To find where the surface energy of NbP2 (C2/m) comes to 2.263 J/m², within 0.008 J/m², we vary the thickness of a film with (100) faces and calculate each setting with r2SCAN in VASP. Each candidate setting must come from this list: 3.9, 7.7, 11.6 and 15.4 Å.

The first run, at 3.9 Å, gives 2.133 J/m². No setting lies past the first one, and that first run gives a value that is too low. The search therefore turns to the remaining side and tries 11.6 Å, which produces 2.299 J/m². With 3.9 Å and 11.6 Å on either side of the target, we choose 7.7 Å between them and obtain 2.268 J/m². This one is within the tolerance, and the search finishes.